This search determines the strain along [11-20] under uniaxial stress that brings the transverse strain of AlAgS2 (P3m1) to −0.134 %, within 0.030 %. Calculations use HSE06 and are performed in VASP. Runs are available only at the following settings: -1, -0.5, +0.5 and +1 %.

The initial calculation at −0.5 % yields 0.129 %. As a crystal that is stretched in one direction usually shrinks across it, a value that is too high indicates on which side to continue. The next run uses +0.5 % and yields −0.125 %. The tolerance is met. No further runs are made.